This search varies the biaxial strain in the (010) plane for Cd3Te2Se (Imm2). The target volume per atom is 31.1 Å³, within 0.1 Å³. Each run is a calculation with bond-order in LAMMPS 22 Jul 2025. Runs are possible only at -1.5, -0.75, 0, +0.75 and +1.5 %.

First run at +1.5 %. Result: 32.3 Å³. Result so far: too high. From physics, stretching a crystal usually gives it more volume. The search therefore continues with +0.75 %, which gives 32.0 Å³.

The last two runs define a straight line. It meets the target near -1.50 %. The closest setting is -1.5 %, which gives 31.2 Å³. The target 31.1 Å³ is met within the tolerance. The search ends here.